Calculations with revPBE in Quantum ESPRESSO 7.5 are used to identify the biaxial strain in the (010) plane that brings the band gap of Na2CO3 (C2/m) to 4.62 eV, within 0.01 eV. The crystal structures used in these calculations had previously been relaxed with r2SCAN. The set of permitted settings comprises -1, 0, +1 and +2 % and nothing beyond these.

A first calculation is carried out at +1 % and returns 4.45 eV. As the value is too low and the direction of change is not yet known, a second run at +2 % is performed, with a result of 4.37 eV.

According to a linear estimate from the last two runs, the target lies at about -1.1 %. The calculation is carried out at -1 %, the nearest available setting, and produces 4.63 eV. The value falls within the accepted tolerance, which brings the search to an end after three runs.